At which share of Na replaced by Li does NaBr (rock salt) reach a density of 3.32 g/cm³, within 0.02 g/cm³? I worked this out with PBEsol calculations in VASP 6.6.1. Keep in mind that the calculations can only be done at 0, 25, 50, 75 and 100 %.

First I tried 50 % and got 3.39 g/cm³. The value was above the target, so I added a run at 100 % to see the direction. That gave 3.64 g/cm³.

A straight line through the last two runs reaches the target at about 36 %. The nearest setting available is 25 %, which gave 3.32 g/cm³. That was close enough, so the search ended after three runs.